The aim was to find, among 10 crystals of four elements, one whose effective hole mass is 0.539 mₑ to within 0.020 mₑ. I used GLLB-SC in GPAW 26.7.0 and calculated one candidate at a time. For the structures I relied on a prior relaxation with PBEsol. The following table shows, for every candidate, the band gap known from earlier calculations.

| candidate | structure | band gap (eV) |
|---|---|---|
| MgCdSeS | R3m | 3.23 |
| Al2GaInN4 | P-42m | 3.32 |
| Zn6CdHgS8 | P3m1 | 1.94 |
| Mg3CdH5F3 | Amm2 | 5.22 |
| Zn2BeHgTe4 | C2 | 1.67 |
| AlGa2InP4 | P-4m2 | 2.38 |
| Al3Ga2InP6 | Pm | 2.61 |
| MgZnSeS | Pmm2 | 3.75 |
| Zn2Cd4Te5Se | Pmm2 | 1.41 |
| GePbBi2Te5 | P1 | 0.72 |

For crystals of four elements, earlier results indicate that a larger band gap mostly goes with a larger effective hole mass, and I chose the candidates with this in mind.

My first calculation was for Zn2Cd4Te5Se. The result is 0.208 mₑ.

The result lies below the target, so the next candidate was MgCdSeS, with a larger band gap of 3.23 eV. Its result is 0.508 mₑ.

A straight line through the last two results puts the target at a band gap of about 3.42 eV. Of the remaining candidates, Al2GaInN4 comes nearest, at 3.32 eV. It gives 0.552 mₑ.

So this is the crystal that the search was meant to find, reached after three runs.